### RbYS2 (R-3m): finding the right biaxial strain in the (11-20) plane for a target strain normal to the plane

Looking for the biaxial strain in the (11-20) plane that puts the strain normal to the plane of RbYS2 (R-3m) at -0.598 % to within 0.100 %, using PBEsol calculations in SIESTA. The available settings are limited to -2, -1, +1 and +2 %, and the answer must be sought among these.

We started at -2 % and got 1.181 %.

With the value too high and knowing that a crystal that is stretched in a plane usually gets thinner across it, we step over to +1 %. That run gives -0.558 %. That matches -0.598 % within the tolerance. Search finished.